Among 12 crystals of three elements, which one has an effective electron mass of 3.839 mₑ, to within 0.040 mₑ? Candidates are calculated one after the other with SCAN in VASP 6.6.1.

For all candidates, the minimum direct gap has already been calculated. The values are collected below.

| candidate | minimum direct gap (eV) |
|---|---|
| LuYO3 (R-3c) | 3.641 |
| Li2PbO2 (C2/c) | 2.826 |
| InAlN2 (P3m1) | 1.334 |
| GeSn5N8 (F-43m) | 0.691 |
| Al3GaSb4 (P-4m2) | 1.037 |
| ScAuO2 (R-3m) | 2.033 |
| NbAu3Se4 (P-43m) | 0.896 |
| ZrPtGe (half-Heusler) | 2.000 |
| Al4Sb3As (I-42m) | 1.296 |
| NaReS4 (I4_1/amd) | 0.467 |
| TiSiO4 (F-43m) | 4.790 |
| MgCd2S3 (Imm2) | 2.196 |

Among crystals of three elements, a larger minimum direct gap has mostly been found together with a larger effective electron mass in earlier results, and the search is directed accordingly. The first calculation is carried out for Al4Sb3As and yields an effective electron mass of 0.224 mₑ. The value lies below the target. The search therefore moves to TiSiO4, whose minimum direct gap of 4.790 eV is larger, and obtains 3.836 mₑ. With this result the search is complete after two runs. The crystal matches 3.839 mₑ within the tolerance.